### Solution: tuning the minimum direct gap of Al3GaS6 (R3) through the biaxial strain in the (0001) plane

The task is to find the biaxial strain in the (0001) plane that brings the minimum direct gap of Al3GaS6 (R3) to 1.97 eV within 0.01 eV. I use PBE in VASP for each run. I can only carry out calculations at -0.8, 0, +0.8 and +1.6 % and at no other setting.

I start at 0 %, which gives 2.08 eV. Too high. I need a second run to see which way to move, and at -0.8 % I obtain 2.09 eV. Wrong direction. I switch to the other side, at +0.8 %, and find 2.03 eV. The result improved but is not there yet, so I continue in the same direction to +1.6 %, finding 1.97 eV. Answer: +1.6 %. The value there, 1.97 eV, meets the target after four runs.